Among 11 films that contain tungsten, find one with a surface energy of 2.4 J/m² to within 0.1 J/m². Each candidate needs its own PBE calculation in CP2K. Below is the mean nearest-neighbour distance for each candidate. These values come from earlier calculations.

| candidate | crystal structure | film | mean nearest-neighbour distance (Å) |
|---|---|---|---|
| W3Mo2Si10(001) | Fmmm | 11.4 Å | 2.5478 |
| WMo(001) | Imma | 13.3 Å | 2.6945 |
| TiV2W(110) | Heusler | 4.3 Å | 2.4902 |
| NbWO4(010) | Cmmm | 14.1 Å | 1.9716 |
| W2Mo(001) | Fmmm | 13.5 Å | 2.6961 |
| TaW(010) | Cmmm | 6.9 Å | 2.7518 |
| TiRh2W(110) | P4/mmm | 9.8 Å | 2.6308 |
| NiPtW(010) | Imm2 | 3.8 Å | 2.5575 |
| K2WCl6(111) | Fm-3m | 17.3 Å | 2.6190 |
| TiWN2(10-10) | P-3m1 | 7.3 Å | 2.0833 |
| W2MoSi6(001) | C222 | 6.6 Å | 2.5297 |

Earlier work on films that contain tungsten helps here. In those crystals, the surface energy mostly rises as the mean nearest-neighbour distance rises. So we pick candidates accordingly.

Start with TiRh2W(110). The calculated surface energy is 2.6 J/m². The result is above the target. We move to NiPtW(010), with a smaller mean nearest-neighbour distance of 2.5575 Å. Its result is 2.9 J/m². Against the rule of thumb, NiPtW(010) takes us further from the target. The mean nearest-neighbour distance is clearly not the only factor. We keep going. A smaller mean nearest-neighbour distance should bring the value down. So we try TiV2W(110), at 2.4902 Å. The result is 2.3 J/m². That matches 2.4 J/m². The search ends after three runs.